This search looks among 11 crystals of three elements for a density of 2.45 g/cm³ within 0.30 g/cm³. Each candidate is calculated in turn with rSCAN in GPAW. Each candidate comes with a known mean atomic mass, listed here.

```
candidate     structure  mean atomic mass (u)
ZnCdO2             P3m1                 52.45
Na2GeS3          Cmc2_1                 35.80
AlCo2Si2          P-3m1                 40.20
MnRh2Sn         Heusler                 94.87
YAlP2              P3m1                 44.46
TaCu3Se4          P-43m                 85.93
KNa2Sb          Heusler                 51.71
NbFeBi     half-Heusler                119.24
TiSnCl6           Fm-3m                 47.41
ScAuSn     half-Heusler                120.21
In3P2N             P3m1                 70.07
```

For crystals of three elements, earlier results indicate that density is mostly higher where mean atomic mass is higher. The search uses this to pick candidates. The first candidate is TaCu3Se4, with a density of 6.25 g/cm³. Since the result is above the target, TiSnCl6 is chosen next for its lower mean atomic mass of 47.41 u. Its result is 2.33 g/cm³. With this result the crystal that was looked for has been found.